## Screening films with (11-20) faces that contain nitrogen for a specified electron affinity

Problem: 8 films with (11-20) faces that contain nitrogen are candidates for an electron affinity of 4.73 eV, within 0.10 eV. We calculate them one by one with PBE in Quantum ESPRESSO. Structures: relaxed with PBEsol before the calculations reported here.

Start from band gap, known for each candidate from earlier calculations.

| candidate | crystal structure | film | band gap (eV) |
|---|---|---|---|
| InAlN2(11-20) | R3m | 9.9 Å | 0.93 |
| YAlN2(11-20) | P3m1 | 6.9 Å | 1.61 |
| AlGaPN(11-20) | P3m1 | 7.0 Å | 1.14 |
| YScAlN3(11-20) | P3m1 | 9.5 Å | 0.98 |
| InN(11-20) | wurtzite | 7.1 Å | 0.54 |
| MgGeN2(11-20) | P3m1 | 11.2 Å | 0.73 |
| BN(11-20) | wurtzite | 7.6 Å | 3.99 |
| GaInN2(11-20) | – | 7 Å, Ga at the surface | 0.91 |

Earlier results for films with (11-20) faces that contain nitrogen show that a larger band gap mostly goes with a smaller electron affinity. This guides the choice. The first candidate is AlGaPN(11-20), with an electron affinity of 4.20 eV. Too low, so the next pick has a smaller band gap: InN(11-20), 0.54 eV, giving 4.81 eV. This is the one looked for. It agrees with 4.73 eV within the tolerance.